Calculations with PBE in VASP were used to locate the biaxial strain in the (001) plane at which the density of RuMoN2 (Cmc2_1) came to 9.27 g/cm³, within 0.02 g/cm³. Only the settings -2, -1, 0, +1 and +2 % were available for the calculations.

We started at +2 % and obtained 9.12 g/cm³. Because stretching a crystal usually lowers its density and the last result was too low, the search proceeded to +1 %. This run gave 9.20 g/cm³. A linear estimate from the last two runs placed the target near +0.1 %. The run at 0 %, the closest available setting, yielded 9.28 g/cm³. This met the target of 9.27 g/cm³ within the tolerance, completing the search after three runs.